Matching a target maximum zone-centre phonon frequency without LO shift within crystals of space group Imm2

This search goes through 12 crystals of space group Imm2 to find one with a maximum zone-centre phonon frequency without LO shift of 621.07 cm⁻¹, within 20.00 cm⁻¹. The maximum zone-centre phonon frequency without LO shift is calculated for one candidate at a time, using MACE-MPA-0 in MACE. For each candidate, the bulk modulus is already known from earlier calculations:

| candidate | bulk modulus (GPa) |
|---|---|
| Si4SnC5 | 194.94 |
| NaLaRu2O6 | 165.61 |
| B3P2N | 181.70 |
| YScInN3 | 171.75 |
| NbRhIr2O8 | 232.60 |
| CaAl2Ga2 | 47.93 |
| AlGaInAs3 | 62.12 |
| Mg3TeSeS | 46.61 |
| ScAlGaN3 | 213.51 |
| AlGa4Sb5 | 50.02 |
| NbWMoSi6 | 236.69 |
| VMoP2 | 197.13 |

In earlier results for crystals of space group Imm2, the crystals with a higher maximum zone-centre phonon frequency without LO shift were mostly the ones with a higher bulk modulus, so we use the bulk modulus to guide the search.

1. Starting with AlGaInAs3, we get 328.24 cm⁻¹.
2. To bring the value up, we choose a crystal with a higher bulk modulus, namely B3P2N (181.70 GPa). The result is 613.07 cm⁻¹.

The result falls inside the tolerance, so this crystal is the one we were after.